For SiGeSnN4 (Cm), we want the biaxial strain in the (001) plane that gives a mean nearest-neighbour distance of 1.898 Å within 0.001 Å. Calculations with PET-OMat-S+D3(BJ) in UPET 0.3.1 settle this. We can run the calculations at -1, -0.5, 0, +0.5 and +1 %, and at no other settings.

Starting at +1 %, we get 1.913 Å. Our value is too high. It is known that stretching a crystal usually moves its atoms apart. Following that, we try 0 % and obtain 1.904 Å. A linear estimate from the last two runs puts the target near -0.67 %. We run at -0.5 %, the closest setting available, and get 1.898 Å. The result lies within the tolerance, and the search is done after three runs.